The question here is at which biaxial strain in its plane the film height of ZrTiSeS3O2 (single layer) reaches 6.04 Å, to within 0.01 Å. We answer it with PET-OMat-S calculations in UPET. Only a fixed set of settings is available for the runs, namely 0, +1, +2 and +4 %.

Our first calculation is at +4 %. The result is 5.93 Å. With the starting setting at one extreme and its result too low, the remaining options all lay in one direction. Following that direction, +1 % was run next and gave 6.09 Å.

A straight line through the last two runs reaches the target at about +1.9 %. The nearest available setting is +2 %, which gives 6.04 Å. This result meets the target within the tolerance, so we stopped the search at this point.